This search asks at which pressure InSe (R3m) reaches a minimum direct gap of 1.44 eV, within 0.01 eV. VASP 6.6.1 with HSE06+D3(BJ) supplies the values. Before these calculations, the crystal structures were relaxed with r2SCAN+D3(BJ). Only the settings 0, 2, 4 and 6 GPa are available for a run, and the search stays within them.

The search begins at 0 GPa, which gives 1.15 eV. The search starts at the end of the available range, but the value there is too low. As a result, every remaining candidate lies on one side, and 2 GPa comes next. It yields 1.18 eV.

We continue in the same direction to 4 GPa, since the last step did not go far enough. The result is 1.30 eV. A straight line through the last two runs reaches the target at about 6.3 GPa. The nearest available setting is 6 GPa, and it gives 1.44 eV. With this value inside the tolerance, no further run is needed.

We now gather the runs described so far into one table, keeping the order in which they are carried out.

| pressure (GPa) | minimum direct gap (eV) |
|---|---|
| 0 | 1.15 |
| 2 | 1.18 |
| 4 | 1.30 |
| 6 | 1.44 |